The aim was to find which of 10 crystals that contain aluminium had an effective electron mass of 0.53 mₑ, within 0.02 mₑ. The effective electron mass was calculated with PBE+D3 in CP2K 2026.2, one candidate at a time. Before the search, the minimum direct gap of each candidate was known from earlier calculations. The values were these.

```
candidate         minimum direct gap (eV)
InAlN2 (R3m)                          0.5
AlGaCu2O4 (P2/m)                      1.2
Al3SbAs2 (I-4m2)                      1.1
Al6Sb5As (Cm)                         0.9
AlPO4 (I-4)                           5.8
AlInCu2Te4 (I-4)                      0.4
AlIn2AsP2 (P3m1)                      0.5
GaAl3N4 (Cm)                          3.6
AlBAs2 (R3m)                          0.5
Al4Sb3P (Pmm2)                        0.7
```

The choice of candidates followed earlier results for crystals that contain aluminium, in which a larger minimum direct gap mostly came with a larger effective electron mass.

1. The search started with Al6Sb5As, for which the result was 0.12 mₑ.
2. Since the value was below the target, the search moved to a larger minimum direct gap with GaAl3N4, at 3.6 eV, which gave 0.31 mₑ.
3. The value lay below the target. AlPO4, with a larger minimum direct gap of 5.8 eV, was calculated next and gave 0.54 mₑ.

This was the crystal that had been looked for, and the search ended.